Picking one of the crystals of two elements by its Debye temperature

Which of 14 crystals of two elements has a Debye temperature of 766.90 K, give or take 20.00 K? To answer this, we calculate the Debye temperature of one candidate after another, using PET-OMat-S in UPET. For every candidate the mean nearest-neighbour distance is known from earlier calculations, and the table below summarises these values.

<table>
<tr><th>candidate</th><th>structure</th><th>mean nearest-neighbour distance (Å)</th></tr>
<tr><td>Cr6C5</td><td>C2/m</td><td>1.8912</td></tr>
<tr><td>Sn3N4</td><td>Fd-3m</td><td>2.1452</td></tr>
<tr><td>In2Co</td><td>P4/mmm</td><td>2.6832</td></tr>
<tr><td>CdTe</td><td>R3m</td><td>2.8690</td></tr>
<tr><td>AgMo</td><td>Cmmm</td><td>2.6579</td></tr>
<tr><td>SiSn2</td><td>P3m1</td><td>2.6661</td></tr>
<tr><td>Ni3Pd2</td><td>C2/m</td><td>2.5374</td></tr>
<tr><td>CrTe</td><td>rock salt</td><td>2.8645</td></tr>
<tr><td>Nb5P6</td><td>P6_3/mcm</td><td>2.5198</td></tr>
<tr><td>InSb</td><td>zinc blende</td><td>2.8726</td></tr>
<tr><td>Li9Si4</td><td>P6_3/mmc</td><td>2.5248</td></tr>
<tr><td>LaSc7</td><td>P-6m2</td><td>3.2793</td></tr>
<tr><td>GaP</td><td>zinc blende</td><td>2.3844</td></tr>
<tr><td>CdSb2</td><td>Pna2_1</td><td>2.8523</td></tr>
</table>

We can guide the search with a trend seen in earlier results for crystals of two elements: where the mean nearest-neighbour distance is larger, the Debye temperature is mostly lower.

We start with SiSn2, whose Debye temperature comes out as 248.84 K. The result lies below the target. Following the rule of thumb, we pick a crystal whose mean nearest-neighbour distance is smaller, namely Cr6C5 (1.8912 Å), and obtain 758.09 K. That makes this crystal the one sought, and no further candidates need to be checked.